## A crystal with a chosen band gap among crystals of four elements

To identify which of 11 crystals of four elements has a band gap of 0.431 eV within 0.080 eV, we calculate the candidates one at a time with PBE in Quantum ESPRESSO. A relaxation with LDA provides the crystal structures used here.

The table below lists the mean atomic mass of each candidate, which is known beforehand.

| candidate | structure | mean atomic mass (u) |
|---|---|---|
| GeBiSbTe4 | I-4m2 | 130.54 |
| HfTiPb2O6 | P4/mmm | 73.68 |
| Ba6SnPbO2 | P4/mmm | 118.19 |
| Ba2TiSnO6 | P4/mmm | 53.72 |
| CuBiSeO | P4/nmm | 91.87 |
| VCo2MoAs4 | P-6m2 | 70.56 |
| BaSrZr2O6 | P4/mmm | 50.34 |
| CuBiSO | P4/nmm | 80.15 |
| TaCo3CuW | R3m | 100.86 |
| Ca2ScTaO6 | P4/mmm | 40.21 |
| Ru2SnPbO6 | P4/mmm | 62.40 |

The choice follows a trend from earlier results for crystals of four elements: those with a higher mean atomic mass mostly show a smaller band gap. The first candidate, TaCo3CuW, gives 0.000 eV. This is too low, so we turn to a crystal with a lower mean atomic mass: CuBiSeO, with 91.87 u, gives 0.387 eV. With this result, the search finds the crystal that matches the target of 0.431 eV.